Question: which of 12 crystals of three elements reaches a density of 17.40 g/cm³, within 0.30 g/cm³? Candidates are taken one by one and calculated with BLYP+D3(BJ) in VASP 6.6.1.

Below, the candidates are listed with their known mean atomic masses.

| candidate | mean atomic mass (u) |
|---|---|
| LaRh3C (Pm-3m) | 91.93 |
| YbRu3B2 (P6/mmm) | 82.98 |
| Sr3SnO (Pm-3m) | 79.51 |
| KTaO3 (cubic perovskite) | 53.61 |
| AuPdPt (P3m1) | 166.16 |
| BaNi2P2 (I4/mmm) | 63.33 |
| BaTiO3 (Cm) | 46.64 |
| Mg2ZnP2 (P3m1) | 35.19 |
| TiNF (Pmmn) | 26.96 |
| CsAuBr3 (I4/mmm) | 113.92 |
| BaTiO3 (R3m) | 46.64 |
| MgZn2O3 (P-3m1) | 33.84 |

In previous results for crystals of three elements, the density is mostly higher when the mean atomic mass is higher. That trend guides which candidate to try.

The search begins with LaRh3C, whose density is 10.06 g/cm³.

That is below the target, so the next candidate has a higher mean atomic mass: AuPdPt, at 166.16 u. It gives 17.34 g/cm³.

Since this lies within the tolerance, the search ends with this crystal.